## Finding the biaxial strain in the (0001) plane that gives Bi3SbTe6 (R3m) the wanted minimum direct gap

We want to find the biaxial strain in the (0001) plane at which Bi3SbTe6 (R3m) has a minimum direct gap of 0.264 eV, within 0.005 eV. The runs are done with rev-vdW-DF2 in VASP. Keep in mind that calculations are available only at -1.5, -1, -0.5 and 0 %, so the answer has to be one of these settings.

We start at 0 % and obtain 0.173 eV. A value that is too low at an extreme setting leaves only one direction open. Accordingly, −0.5 % was examined next, and it gave 0.203 eV.

From the last two runs, a linear estimate gives roughly −1.52 %. The closest available choice is −1.5 %, where we find 0.264 eV. This is within the tolerance, so the search stops here.